We sought which of 8 crystals of space group C2/m that contain tellurium has a density of 6.135 g/cm³, within 0.030 g/cm³, calculating the density one candidate at a time with PBE+D3(BJ) in Quantum ESPRESSO 7.5. The following table lists the mean atomic mass, already known, for each of the candidates.

| candidate | mean atomic mass (u) |
|---|---|
| InTe | 121.21 |
| CdAsTe3 | 114.03 |
| CdSbTe3 | 123.39 |
| Te | 127.60 |
| BiSbTe2S | 123.60 |
| ZnTe3N | 92.44 |
| Bi2Sb2Te5S | 133.15 |
| CdPTe3 | 105.24 |

The choice among the candidates is guided by earlier results for crystals of space group C2/m that contain tellurium, in which a higher mean atomic mass mostly came with a higher density.

We began with InTe, whose density comes out as 6.623 g/cm³. Being too high, this led us to a candidate with a lower mean atomic mass, namely CdAsTe3 (114.03 u), for which the calculation gives 6.144 g/cm³. This matches the target of 6.135 g/cm³ within the tolerance, so this crystal is the one in question.